Setting the band gap of LaClO (P4/nmm) by varying the biaxial strain in the (001) plane

The aim is the biaxial strain in the (001) plane at which LaClO (P4/nmm) has a band gap of 4.10 eV, to within 0.02 eV. Calculations use PBEsol in Quantum ESPRESSO. The available settings are -3, -1.5, 0, +1.5 and +3 %. No other setting can be run.

A first run at 0 % yields 3.98 eV. The value is too low. One run gives no direction, so the next run is at -3 %, giving 3.75 eV. By a straight line through the last two runs, the target lies at about +1.6 %. Taking the nearest setting, +1.5 %, the result is 4.09 eV. That result is within the tolerance, and the search stops after three runs.